For Na3Bi (P6_3/mmc), we seek the thickness of a film with (0001) faces at which the electron affinity equals 2.647 eV within 0.020 eV, using HSE06 calculations in VASP. The crystal structures had been relaxed with PBEsol before these calculations. For reference, the available settings are 4.8, 9.6, 14.4 and 19.3 Å, and no others.

The search starts at 9.6 Å, with a result of 2.541 eV. Since the result is too low and the direction is not yet known, the next run is at 14.4 Å. It yields 2.644 eV. The value is now close enough to 2.647 eV, and the search ends after two runs.